To find the biaxial strain in its plane that gives ZrSe3 (single layer) a film height of 6.13 Å within 0.01 Å, I ran a series of r2SCAN calculations with VASP 6.6.1. Only a fixed set of settings could be run, namely 0, +1.2, +2.4 and +4.8 %.

My first calculation was made at 0 % and gave 6.21 Å. Since the first result, taken at the outermost setting, was too high, only one direction was left to explore. The next run used +2.4 % and returned 6.11 Å. With the target bracketed by 0 % and +2.4 %, I chose +1.2 %, which lies in between, and obtained 6.16 Å. This search found no suitable setting. For the neighbouring settings +1.2 % and +2.4 %, the results lie on either side of 6.13 Å, each outside the tolerance. I take +2.4 %, at 6.11 Å, as the closest, and linear interpolation suggests about +1.9 %.